The aim is to identify, among 8 crystals of space group P3m1 that contain oxygen, one whose minimum direct gap equals 2.902 eV within 0.100 eV. Each candidate is calculated separately in SIESTA using PBE. For each candidate, the formation energy is available from earlier work and appears in the table below.

| candidate | formation energy (eV/atom) |
|---|---|
| Zn5GeO6 | -1.43 |
| LuScO3 | -3.51 |
| CaLiLaHf3O9 | -3.25 |
| LiGaO2 | -1.85 |
| BaLiLaHf3O9 | -3.29 |
| YScAl2O6 | -2.95 |
| SrLiLaHf3O9 | -3.28 |
| ZrHfSnO6 | -2.75 |

Earlier results for crystals of space group P3m1 that contain oxygen show that those with a higher formation energy mostly have a smaller minimum direct gap. This trend guides the choice of the next candidate.

1. The first candidate is LiGaO2, whose minimum direct gap comes out as 0.656 eV.
2. Too low. The search turns to CaLiLaHf3O9, whose formation energy of -3.25 eV/atom is lower, and finds 3.459 eV.
3. The straight line defined by the last two results meets the target at a formation energy of approximately -2.97 eV/atom. The next calculation is therefore for YScAl2O6, whose formation energy of -2.95 eV/atom is the closest available, and it gives 2.964 eV.

The result is within the tolerance, and the search ends with this crystal.